## Finding the pressure that gives a target density for ZrPbN2 (P3m1)

Calculations with PBE+D3(BJ) in the unnamed code were used to find the pressure at which the density of ZrPbN2 (P3m1) is 7.50 g/cm³, within 0.04 g/cm³. The setting can only take the values 0, 1.5, 3, 4.5 and 6 GPa.

The initial calculation at 0 GPa gives 6.93 g/cm³. The value so far is too low. Since pressure raises the density, the next setting to try is 3 GPa, which gives 7.37 g/cm³.

Fitting a line through the last two results puts the target near 3.9 GPa. I ran the nearest setting, 4.5 GPa: 7.52 g/cm³. That is within the tolerance of the target, so the search stops here after three runs.